The aim is to find the pressure at which CdHg4Te3Se2 (C2/m) has a lattice parameter a of 13.676 Å, to within 0.020 Å. The runs use PBEsol in VASP 6.6.1. Calculations can be done at 0, 1.5, 3 and 6 GPa and at no other setting.

The search begins at 0 GPa, with a result of 13.791 Å. We are too high at the moment. Since pressure usually shortens the lattice parameters, 3 GPa is the sensible next step. It comes out at 13.589 Å. The last two runs, joined by a straight line, point to about 1.7 GPa. So the next run is at 1.5 GPa, the nearest setting available, and it gives 13.682 Å. That is within the tolerance, so the search stops here.

For reference, the full set of runs in the order they were done:

| pressure (GPa) | a (Å) |
|---|---|
| 0 | 13.791 |
| 3 | 13.589 |
| 1.5 | 13.682 |